Screening crystals of space group P3m1 for a set transverse speed of sound

Among 8 crystals of space group P3m1, we are looking for one whose transverse speed of sound is 3.646 km/s, to within 0.070 km/s. Each candidate is calculated in turn with PET-OMat-S in UPET 0.3.1.

For each candidate, the volume per atom is already known from earlier calculations. The values are collected in the following table.

```
candidate,volume per atom (Å³)
Ni2AgIr3,13.98
TiAl3Cu,16.65
InB2N3,8.91
Ge4SnC,21.81
CuAuSnBi,22.93
CuPtIr,14.13
LuSc3Os8,17.04
In6PN5,17.55
```

Earlier results for crystals of space group P3m1 show that those with a larger volume per atom mostly have a lower transverse speed of sound. We use this to guide the choice among the candidates.

1. The first candidate is LuSc3Os8, and its transverse speed of sound comes out at 2.034 km/s.
2. We are too low, which points to a crystal with a smaller volume per atom. With 8.91 Å³, InB2N3 fits, and it gives 4.197 km/s.
3. Too high. The next candidate should have a larger volume per atom, so we pick Ni2AgIr3, with 13.98 Å³, and get 2.333 km/s.

At this point the search has run out of candidates. Based on what we have computed and on the rule we followed, a crystal with a volume per atom between 8.91 Å³ and 13.98 Å³ is what we need, yet no untried candidate has one. Of everything computed in three runs, InB2N3 came closest with 4.197 km/s.